At which strain along [0001] under uniaxial stress does the density of CoPtO2 (R-3m) reach 11.637 g/cm³, within 0.010 g/cm³? Calculations with r2SCAN in VASP can answer this. Runs were possible at a fixed set of settings only. These were -1.5, 0, +1.5 and +3 %.

At +3 %, the calculation gives 11.399 g/cm³. The current value is too low. Here the physics helps, since stretching a crystal usually lowers its density. The next setting is therefore 0 %. It gives 11.557 g/cm³. Fitting a straight line to the last two runs gives about -1.5 %. So the next run is at -1.5 %. It gives 11.630 g/cm³. Done. At -1.5 %, we get 11.630 g/cm³. In total, the search needed three runs.